Among 9 crystals that contain antimony, we look for one whose density equals 5.28 g/cm³ to within 0.10 g/cm³. The density is calculated with PBEsol+D3 in SIESTA, one candidate after another. The table below lists the mean atomic mass of every candidate, which is known in advance.

| candidate | mean atomic mass (u) |
|---|---|
| BiSbTeSe2 (R3m) | 123 |
| BiSbTe3 (P3m1) | 143 |
| GaInSb2 (F-43m) | 107 |
| Al3SbAs2 (I-4m2) | 59 |
| Ga4SbAs4P (Cm) | 73 |
| GaIn3Sb3P (Pmm2) | 101 |
| Al2In4SbAs3P2 (P1) | 77 |
| Ga6Sb2As3P (P1) | 76 |
| GaInSbP (Ima2) | 84 |

Among crystals that contain antimony, a higher mean atomic mass has mostly gone together with a higher density in earlier results. We use this trend to decide which candidate to try next.

Beginning with BiSbTeSe2, we find a density of 7.27 g/cm³. This is too high, so a crystal with a lower mean atomic mass is chosen next: Ga4SbAs4P, with a mean atomic mass of 73 u. It gives 5.10 g/cm³. The straight line through the two most recent results reaches the target at a mean atomic mass of about 77 u. Choosing the nearest remaining crystal, Al2In4SbAs3P2 with 77 u, we find 4.87 g/cm³. The rule of thumb fails for Al2In4SbAs3P2, whose result lies further from the target, and this reminds us that the mean atomic mass is not the only influence. We carry on with the search. Since the value is too low, the search turns to a higher mean atomic mass, choosing GaInSbP (84 u). It gives 5.21 g/cm³. Since this is within the tolerance of the target, this crystal is the one we were looking for.